# Tuning the mean nearest-neighbour distance of LaGaO3 (R-3c) by biaxial strain in the (0001) plane

For LaGaO3 (R-3c), the biaxial strain in the (0001) plane that gives a mean nearest-neighbour distance of 2.084 Å, within 0.002 Å, is sought with WC calculations in SIESTA. Only the settings 0, +1.2, +2.4 and +3.6 % are available for runs.

The first run, at 0 %, gives 2.069 Å.

Because stretching a crystal usually moves its atoms apart, a value that is too low points to +2.4 %. That setting gives 2.098 Å.

A linear estimate from the last two runs puts the target near +1.2 %. The closest setting, +1.2 %, yields 2.083 Å.

The result lies within tolerance, and the search is complete after three runs.